To find, among 8 crystals of space group R3m, the one with an effective electron mass of 0.210 mₑ, within 0.007 mₑ, I calculated the candidates one by one using r2SCAN+rVV10 in VASP. The crystal structures themselves had been relaxed beforehand with rev-vdW-DF2. The table below lists the band gap of each candidate, taken from earlier calculations.

| candidate | band gap (eV) |
|---|---|
| Ge2Sb2Te4S | 0.426 |
| Ge3SnSe3S | 0.370 |
| SnBiSbTe4 | 0.396 |
| Ge2Bi2Te4S | 0.630 |
| Bi2SeO2 | 1.448 |
| YbGePI | 0.963 |
| Ge4SnTe4S | 0.672 |
| GeSe | 0.487 |

For crystals of space group R3m, earlier results show the band gap and effective electron mass mostly rise together: where the band gap is larger, the effective electron mass is mostly larger as well. That guided the choice.

1. For GeSe, the first one I calculated, the result was 0.394 mₑ.
2. That is too high, so next I took a crystal with a smaller band gap: Ge3SnSe3S, whose band gap is 0.370 eV. It gave 0.212 mₑ.

That makes this crystal the one being looked for, and the search stops here.